# Finding a crystal with the wanted band gap among crystals that contain scandium

This search covers 8 crystals that contain scandium. The goal is a band gap of 3.9 eV within 0.1 eV, and we calculate candidates one at a time using LDA in CP2K. For the structures, we relied on a prior relaxation with HSE06.

The table below lists the mean atomic mass of each candidate, which is already known.

| candidate | structure | mean atomic mass (u) |
|---|---|---|
| Y3Sc2GaN6 | C2/m | 43 |
| Y3Sc2AlN6 | C2/m | 39 |
| La2ScInO6 | C2/m | 53 |
| ScTiO3 | Pmn2_1 | 28 |
| La2ScAlO6 | C2/m | 45 |
| La2ScGaO6 | C2/m | 49 |
| Y3Sc2InN6 | C2/m | 46 |
| Sc6AsN5 | P31m | 35 |

Past results for crystals that contain scandium point the way: a higher mean atomic mass has mostly come with a larger band gap, and the choice follows from that.

1. We start with La2ScInO6, which gives a band gap of 4.1 eV.
2. Being too high, this points towards a lower mean atomic mass. The candidate La2ScGaO6, with a mean atomic mass of 49 u, gives 3.9 eV.

So this is the one, and no further candidates need checking.